**Setting the band gap of SiAsCl (Ima2) through the choice of pressure**

Using VASP with PBE+D3(BJ), we change the pressure for SiAsCl (Ima2) until its band gap lies within 0.01 eV of 0.79 eV. No setting other than 0, 0.5, 1 and 1.5 GPa can be run.

The run at 0 GPa comes first and returns 1.05 eV. The first run used an end setting of the range and its result was too high, so only settings on one side remain. The next is 1 GPa, which gives 0.87 eV. A straight line through the last two results points to roughly 1.44 GPa. We take 1.5 GPa, the nearest setting available, and get 0.78 eV. The result is close enough to 0.79 eV, and the search ends here.